I want to know at which biaxial strain in the (0001) plane the mean nearest-neighbour distance of Si5Sn (P3m1) comes to 2.4367 Å, within 0.0007 Å. To find out, I run GFN1-xTB calculations in tblite. The settings at which I am able to carry out runs are -1, -0.5, 0, +0.5 and +1 %.

My first run is at -1 %. The result is 2.4230 Å.

My result is too low at this point. Since stretching a crystal usually moves its atoms apart, the next setting should be -0.5 %. It gives 2.4275 Å.

From the last two runs, a straight line suggests about +0.52 %. I take +0.5 %, the nearest available setting, which gives 2.4345 Å.

Fitting a straight line through the two latest runs, I estimate +0.81 %. At +1 %, the closest setting available, the value is 2.4371 Å.

The result is close enough to the target, so I end the search after four runs.